Our task is to find the biaxial strain in the (0001) plane that brings the volume per atom of Cu3SeS2 (P-6m2) to 17.275 Å³, within 0.060 Å³. Each trial is a calculation with SevenNet-l3i5, run in SevenNet. Runs can only be made at -4.5, -3, -1.5 and 0 %.

We start at 0 %. The result is 18.087 Å³. Here the result is too high. Since stretching a crystal usually gives it more volume, we can tell where to look rather than guess. The next run uses −1.5 %, and it yields 17.697 Å³. The last two runs define a straight line. It meets the target at about −3.1 %, so we take the nearest setting, −3 %. The result is 17.317 Å³. The result lies within the tolerance, so no further runs are needed.